**Sn (P6_3/mmc): the share of Sn replaced by As at which a target lattice parameter c is reached**

For Sn (P6_3/mmc), the share of Sn replaced by As is to be found at which the lattice parameter c comes to 7.41 Å, with a tolerance of 0.02 Å. The runs are done with LDA in Quantum ESPRESSO 7.5. The runs are restricted to 0, 2.78, 6.25 and 25 %.

First, 2.78 % is tried. This gives 7.46 Å.

This lies above the target. To see which way to go, a second run is made at 0 %, which gives 7.50 Å.

The linear estimate from the last two runs is about 6.3 %. At 6.25 %, the closest setting available, 7.41 Å is obtained.

This result is accepted, as it falls within the tolerance of the target. The search required three runs.